The question here is what biaxial strain in the (0001) plane brings the mean nearest-neighbour distance of Nb3MoN4 (P-6m2) to 2.1951 Å, within 0.0007 Å. Runs with PBEsol in SIESTA are used to find it. Calculations exist at 0, +0.5, +1 and +1.5 %. Settings in between were not run.

At 0 %, the first calculation gives 2.1814 Å. At this point the value is too low. The search continues on the side given by the fact that stretching a crystal usually moves its atoms apart, which leads to +1 % and a result of 2.1907 Å. From a straight line through the last two points, the target lies at about +1.47 %. The run at +1.5 %, which is closest to that, gives 2.1955 Å. That lies close enough to the target of 2.1951 Å, so no further runs are needed.